The question is at which strain along [001] under uniaxial stress the band gap of PdPtSe4O10 (P-1) reaches 0.665 eV, within 0.005 eV. I answered it with rVV10 calculations in VASP 6.6.1. The calculations can only be done at 0, +0.8, +1.6 and +2.4 %. Any answer has to come from that set.

At 0 %, the first calculation comes out at 0.600 eV.

Since the first run used an extreme setting and its value was too low, the search can only move one way from there. The next run, with +0.8 %, gave 0.633 eV.

Drawing a straight line through the last two results puts the target at roughly +1.58 %. The closest available setting, +1.6 %, gives 0.665 eV.

That's within the tolerance, so the search is done.